This part of the report searches for the biaxial strain in the (0001) plane that gives GaN (wurtzite) a density of 5.86 g/cm³, within 0.01 g/cm³, based on calculations with r2SCAN in GPAW. Only the settings -0.5, 0, +0.5 and +1 % were available for the runs.

Starting at 0 %, the calculation returns 5.95 g/cm³. Physics gives a clear hint here: stretching a crystal usually lowers its density. With the value too high, the next setting to try was +1 %, and it produced 5.86 g/cm³. This is close enough to the target of 5.86 g/cm³, so the search ended after two runs.